We sought the strain along [0001] under uniaxial stress at which the minimum direct gap of Al5SbAs4 (R3m) reaches 0.866 eV to within 0.008 eV, using PBE calculations in SIESTA. The geometries were taken from earlier relaxations performed with PBEsol. Runs are available at -0.8, 0, +0.8 and +1.6 % and at no other settings.

An initial calculation at 0 % returned 0.919 eV. With the value too high and only one run available, the direction was uncertain, so a second calculation was carried out at −0.8 %. It gave 0.961 eV.

A linear estimate based on the last two runs places the target near +1.01 %. We therefore calculated at +0.8 %, the closest available setting, and obtained 0.866 eV. With this value inside the tolerance, the search was concluded.